Target: a mean nearest-neighbour distance of 2.416 Å for Ti7NiSi8 (Cm), within 0.003 Å. Setting varied: pressure. Method: PBE in VASP 6.6.1. Values are available at 0, 4, 8, 12 and 16 GPa. Other settings have no entries.

We start at 0 GPa. This gives 2.465 Å.

The current value is too high. The next setting is 8 GPa, because pressure usually brings the atoms closer together. The result is 2.431 Å.

The last two runs give a linear estimate of about 11.5 GPa. The next run is at 12 GPa, the nearest available setting. It gives 2.415 Å.

The target is met within the tolerance. The search ends after three runs.